**Determination of the share of K replaced by Na that gives KNbO3 (R3m) a prescribed lattice parameter c**

The lattice parameter c of KNbO3 (R3m) depends on the share of K replaced by Na. The setting at which it reaches 6.960 Å, within 0.005 Å, is located here by calculations with PBE in VASP 6.6.1. It should be understood that results can be obtained solely at 0, 33.3, 66.7 and 100 %.

The search begins at 33.3 %, where the value obtained is 7.022 Å.

The result lies above the target. To establish which way to move, a second run is made at 100 %, yielding 6.963 Å. The result is thus close enough to the target, and the search is complete after two runs.